This section looks among 9 crystals of three elements for one whose minimum direct gap lies within 0.20 eV of 5.43 eV. Each candidate was calculated in turn with HSE06 in the unnamed code. The mean nearest-neighbour distance of each candidate is known from earlier calculations and is listed in the following table.

| candidate | mean nearest-neighbour distance (Å) |
|---|---|
| Cd2SeS (I-42d) | 2.58 |
| SrHfO3 (R-3c) | 2.17 |
| GaAgO2 (R-3m) | 2.02 |
| Sc4GaN5 (R-3m) | 2.21 |
| MgCdSe2 (P-4m2) | 2.60 |
| CdGeAs2 (I-42d) | 2.50 |
| Ca2SiO4 (I4/mmm) | 1.94 |
| SrZrO3 (R-3c) | 2.18 |
| MgCdS2 (P3m1) | 2.48 |

Earlier results show a tendency among crystals of three elements: a larger mean nearest-neighbour distance mostly goes with a smaller minimum direct gap. This served as a guide for the choice. I began with MgCdSe2, which gave 2.43 eV. With the result too low, a smaller mean nearest-neighbour distance was called for, and SrZrO3 (2.18 Å) came next, giving 5.41 eV. This crystal is the one that was sought, and the search ended after two runs.